Calculations with PBEsol in the unnamed code show at which biaxial strain in the (100) plane the band gap of BaZrS3 (Pnma) comes to 0.586 eV, within 0.007 eV. Only the settings 0, +1, +2 and +3 % are available for runs.

First, a run at +1 %. It gives 0.636 eV. This lies above the target. To learn which way to go, a second run follows at +2 %. It yields 0.684 eV. The last two runs suggest, on a straight line, about 0.0 %. So the next run is at 0 %, the nearest setting. It gives 0.590 eV. This is within the tolerance, and the search ends.